Using TASK in GPAW 26.7.0, the biaxial strain in the (001) plane is varied until the band gap of ZnCu2GeSe4 (I-42m) lies within 0.006 eV of 0.407 eV. The crystal structures had been relaxed with r2SCAN before these calculations. Only the settings -2, -1, 0, +1 and +2 % were available for the runs.

At +2 %, the first run yields 0.372 eV.

With the first setting already at the limit of the range and its result too low, every remaining candidate lies on one side. Next in line is 0 %, with a result of 0.435 eV.

The last two runs, joined by a straight line, point to about +0.9 %. The run is made at +1 %, the nearest available setting, with a result of 0.405 eV.

With this value inside the tolerance, the search stops after three runs.